Which biaxial strain in its plane gives MoS2 (single layer) the mean nearest-neighbour distance we want

What biaxial strain in its plane puts the mean nearest-neighbour distance of MoS2 (single layer) at 2.433 Å? Within 0.001 Å is good enough. We try settings one by one with MACE-MPA-0 in MACE 0.3.16. The choices are 0, +0.5, +1 and +1.5 %. Those are the only settings we can run.

We start at +1 %. That gives 2.430 Å. So far the value is too low. We know that stretching a crystal usually moves its atoms apart. So the next setting is +1.5 %. It gives 2.433 Å. That is within the tolerance. We stop here.